# Matching a wanted maximum gap near the Fermi level within sulfur-doped crystals

The aim here is to find, among 11 sulfur-doped crystals, one with a maximum gap near the Fermi level of 1.152 eV to within 0.040 eV. Each candidate gets its own rev-vdW-DF2 calculation in VASP, one after the other. The table below collects the distance to the site's neighbours of each candidate, taken from earlier calculations.

```
candidate    crystal structure                     defect  mean distance to neighbours (Å)
AlBN2                       Cm  S-doped, cell of 36 atoms                             1.79
W3MoSe8                  P-6m2  S-doped, cell of 36 atoms                             2.42
AlSe                     P-6m2  S-doped, cell of 32 atoms                             2.35
MoSe2                      R3m  S-doped, cell of 36 atoms                             2.41
GeBi2Sb2Te7               P3m1  S-doped, cell of 36 atoms                             2.97
Mo2Te3Se                  P3m1  S-doped, cell of 24 atoms                             2.44
Bi2Sb2Te5Se                 Cm  S-doped, cell of 30 atoms                             2.78
GeSb2Te2Se2                R3m  S-doped, cell of 28 atoms                             2.96
BiSeI                     Pnma  S-doped, cell of 24 atoms                             2.77
WMoTe2Se2                 P3m1  S-doped, cell of 36 atoms                             2.43
ScGe2SbTe5                P3m1  S-doped, cell of 36 atoms                             2.97
```

Among sulfur-doped crystals, a larger distance to the site's neighbours has mostly gone with a smaller maximum gap near the Fermi level in earlier results, so that is our guide here.

1. Our first calculation, for S-doped Bi2Sb2Te5Se, gives 0.246 eV.
2. The value is too low, so we went for S-doped AlSe, which has a smaller distance to the site's neighbours of 2.35 Å. It gives 1.180 eV.

So this is the crystal we were looking for, and the search ends after two runs.